We searched among 10 crystals of space group Cm that contain sulfur for one with a density of 7.4 g/cm³, within 0.2 g/cm³, calculating the density with PBEsol in VASP 6.6.1 for one candidate at a time. The known values of the mean atomic mass for the candidates are collected in the following table.

| candidate | mean atomic mass (u) |
|---|---|
| Mg2ZnCdSe2S2 | 56.06 |
| Zn3Hg2Te3S2 | 104.42 |
| Mg4TeS3 | 40.12 |
| Mg10TeSe8S | 51.72 |
| MgZn2CdSeS3 | 55.33 |
| TiSn3Se4S4 | 70.68 |
| Zr2Ti2SeS7 | 48.46 |
| PtWTe2S2 | 116.37 |
| Ta3NbS10 | 68.31 |
| MgCdSeS | 61.94 |

The choice of candidates was guided by earlier results for crystals of space group Cm that contain sulfur, in which a higher mean atomic mass mostly goes together with a higher density.

We began with MgCdSeS, for which the calculation yields 4.1 g/cm³. The value falls short of the target, and we therefore selected Zn3Hg2Te3S2, whose mean atomic mass of 104.42 u is higher. Its calculation gives 6.4 g/cm³. As the value lies below the target, the search continued with PtWTe2S2, which has a higher mean atomic mass of 116.37 u and gives 9.0 g/cm³. Taken together with the rule that guided the search, the results so far place the desired crystal at a mean atomic mass between 104.42 u and 116.37 u. None of the candidates that remain untried falls within this interval, so the search ends here without a match. The closest value obtained was that of Zn3Hg2Te3S2, at 6.4 g/cm³.